# Finding a crystal with a given net spin moment per atom outside the frozen 4f shells among crystals that contain iron

The task was to identify, among 11 crystals that contain iron, a crystal with a net spin moment per atom outside the frozen 4f shells of 1.03 μB ± 0.07 μB. I calculated candidates one by one using PBE in VASP.

For each candidate, the volume per atom from earlier calculations is as follows.

| candidate | structure | volume per atom (Å³) |
|---|---|---|
| PrTbFe2Si4 | Immm | 17.3 |
| Sm3Fe6Ge2 | Im-3m | 16.6 |
| BaHo2FeS5 | I4/mcm | 21.8 |
| PrDy2Fe6Ni3 | R-3m | 15.4 |
| Ho2Fe15Pb2 | R-3m | 14.7 |
| Pr3HoAlFe | F-43m | 26.4 |
| Er2Fe17C2 | C2/m | 12.5 |
| Dy3Fe2Si3 | Cmcm | 18.2 |
| Tb3Fe2Si3 | Cmcm | 18.5 |
| ErFe2Si3 | I4/mmm | 15.1 |
| Nd12InCd2Fe2 | I4/mmm | 30.0 |

Among crystals that contain iron, earlier results indicate that a larger volume per atom usually comes with a smaller net spin moment per atom outside the frozen 4f shells. This tells me which candidate to try. My first calculation was for PrTbFe2Si4. It gave 0.16 μB. To bring the value up, I picked Er2Fe17C2, with a smaller volume per atom (12.5 Å³), and got 1.69 μB. A straight line through the last two results puts the target at a volume per atom of about 14.6 Å³. Of the remaining candidates, Ho2Fe15Pb2 comes nearest (14.7 Å³), and it gave 1.79 μB. For Ho2Fe15Pb2 the value moved the wrong way, so the volume per atom is only a rough guide. The search continued. To bring the value down, I picked Sm3Fe6Ge2, with a larger volume per atom (16.6 Å³), and got 1.02 μB. With this result inside the tolerance, I have found the crystal, after four runs.